# How the biaxial strain in the (0001) plane can be chosen to give NiS (NiAs type) a set volume per atom

Our aim is to find the biaxial strain in the (0001) plane at which NiS (NiAs type) has a volume per atom of 13.380 Å³, within 0.030 Å³. To this end we carry out a series of PBE calculations in Quantum ESPRESSO 7.5. In answering this, we are restricted to the settings at which a run can be made, namely -2.4, -1.2, 0, +1.2 and +2.4 %.

At +1.2 %, the first calculation gives a value of 13.568 Å³. We know that stretching a crystal usually gives it more volume. With the current value too high, this points us toward 0 %, and the run there gives 13.381 Å³. That falls within the tolerance, so no further runs are needed, and the search is complete after two runs.